Calculations with PET-OMat-S in UPET 0.3.1 are used to identify the biaxial strain in the (001) plane that brings the strain normal to the plane of SnPbTe2 (Pmma) to 1.0 %, within 0.1 %. For this purpose, computations are limited to the values -1, -0.5, +0.5 and +1 %.

A first calculation is carried out at +0.5 % and returns -0.6 %. The result so far is too low. The relation that a crystal that is stretched in a plane usually gets thinner across it determines the side on which the search continues, and the calculation at -0.5 % yields 0.6 %. According to a linear estimate from the last two runs, the target lies at about -0.83 %. The calculation is carried out at -1 %, the nearest available setting, and produces 1.2 %. Between the neighbouring settings -1 % and -0.5 % the computed value passes through the target of 1.0 %, but neither calculation comes within the tolerance. The best available result is that of -1 %, at 1.2 %, while a linear estimate between the two places the target near -0.83 %.

The table that follows lists each run in the order in which it was made.

```
strain (%),normal strain (%)
0.5,-0.6
-0.5,0.6
-1,1.2
```